I ran r2SCAN in GPAW 26.7.0 to find the biaxial strain in the (0001) plane at which ZnHgTeS (P3m1) reaches a volume per atom of 27.46 Å³. The tolerance was 0.04 Å³. The settings available to me are -0.75, 0, +0.75 and +1.5 %, and nothing in between.

I started at 0 %. That gives 27.21 Å³. The current value is too low. The relevant fact here is that stretching a crystal usually gives it more volume. Following it, the next setting is +1.5 %. That run gives 27.75 Å³.

The linear estimate from the last two runs is about +0.69 %. I used +0.75 %, the closest setting, and got 27.48 Å³. That result meets the target within the tolerance. No further runs are needed.